Progress report: biaxial strain in the (0001) plane and the density of Mo2SeS3 (P3m1)

This part concerns Mo2SeS3 (P3m1). Using PBE+D3(BJ) calculations in GPAW, I search for the biaxial strain in the (0001) plane at which its density is 5.98 g/cm³, give or take 0.03 g/cm³. My runs are restricted to -3, -1.5, 0, +1.5 and +3 %.

My first calculation was at 0 %. The result is 5.70 g/cm³. The value so far was too low. Since stretching a crystal usually lowers its density, I moved to -1.5 %, on the side this points to, and obtained 5.85 g/cm³. A straight line through the last two runs reaches the target at about -2.8 %. The nearest available setting is -3 %, which gives 5.99 g/cm³. That is close enough to the target of 5.98 g/cm³, and the search ends here.